The question here is at which pressure the density of PbS (rock salt) reaches 7.04 g/cm³, within 0.06 g/cm³. We'll answer it with PBE calculations in the unnamed plane-wave code. Keep in mind that the choices are -2, -1, 0, 0.9, 2.1, 4.5 and 9 GPa. We can't do a run at any other setting.

Starting at 0 GPa, we get 7.32 g/cm³. We know that pressure raises the density. With the current value too high, the sensible next step is -1 GPa, and that gives 7.18 g/cm³.

If you draw a straight line through the last two points, it reaches the target near -2.00 GPa. So we go to -2 GPa, the closest available, and get 7.03 g/cm³. This is close enough to 7.04 g/cm³, within the tolerance, so the search is done after three runs.